For Hf3Mo3C2N4 (P-3m1), the pressure giving a mean nearest-neighbour distance of 2.201 Å (within 0.002 Å) is determined by a series of PBEsol runs in the unnamed plane-wave code. No settings other than 0, 5, 10 and 20 GPa were considered in the runs.

A first run at 0 GPa gives 2.226 Å. The result is too high, and pressure usually brings the atoms closer together. The next setting is therefore 10 GPa, for which 2.202 Å is obtained. This is within the tolerance, and the search is ended.